For BN (wurtzite), we look for the share of B replaced by Al giving a lattice parameter c of 4.598 Å, accepting results within 0.040 Å. The calculations use LDA in VASP 6.6.1. Runs are possible at 0, 16.7, 66.7, 83.3 and 100 % and at no other setting.

We start at 83.3 %, which gives 4.802 Å. The result exceeds the target. To establish the direction, a further run is made at 16.7 %, returning 4.278 Å. A straight line through the last two runs reaches the target at about 57 %. The nearest available setting is 66.7 %, which gives 4.615 Å. That is within the tolerance of the target value, and no further runs are needed.